Crystals of space group Cm: search for a given density

We searched 11 crystals of space group Cm for one with a density of 3.710 g/cm³ (within 0.200 g/cm³). Candidates were calculated one after another with PET-MAD-S 1.6 in UPET 0.3.1.

The candidates and their already known mean atomic masses were as follows.

| candidate | mean atomic mass (u) |
|---|---|
| Hg4TeSe3 | 146 |
| Li2Ga2Se3S | 53 |
| GaInSbAs | 95 |
| Al6As5P | 47 |
| Si6GeSn | 45 |
| Ge3Sn | 84 |
| Al4SbAs2P | 51 |
| Hf2Si3GeN8 | 45 |
| ScHfVW2Mo | 123 |
| AlBPN | 21 |
| Si7Ge3 | 41 |

Earlier results had shown that, for crystals of space group Cm, the mean atomic mass and density mostly rise together, a higher mean atomic mass going with a higher density. This informed the choice. The search began with GaInSbAs. Its density was 5.512 g/cm³. Since the result was too high, we chose Ge3Sn, with a lower mean atomic mass (84 u). Its result was 5.374 g/cm³. The value was above the target. We moved to a lower mean atomic mass and took Li2Ga2Se3S (53 u), which gave 3.919 g/cm³. Too high. The next candidate, Al4SbAs2P, had a lower mean atomic mass of 51 u and came out at 3.575 g/cm³. This crystal met 3.710 g/cm³, which ended the search after four runs.